We want the pressure at which CsO2 (I4/mmm) has a product of resistivity and mean free path of 13.9 ×10⁻¹⁶ Ω m², within 0.1 ×10⁻¹⁶ Ω m². To find it, runs are made with PBE in VASP 6.6.1. Runs are possible at 0, 0.5, 1, 1.5 and 2 GPa and at no other settings.

The first run, at 0 GPa, gives 15.5 ×10⁻¹⁶ Ω m².

With the first setting already at the limit of the range and its result too high, every remaining candidate lies on one side. Next in line is 0.5 GPa, with a result of 15.0 ×10⁻¹⁶ Ω m².

The last two points, joined by a straight line, reach the target at about 1.60 GPa. The closest available setting, 1.5 GPa, gives 14.3 ×10⁻¹⁶ Ω m².

From the last two runs, a linear estimate places the target near 2.07 GPa. The run at 2 GPa, the nearest available, yields 13.9 ×10⁻¹⁶ Ω m².

That is close enough to the target to count, and the search ends here.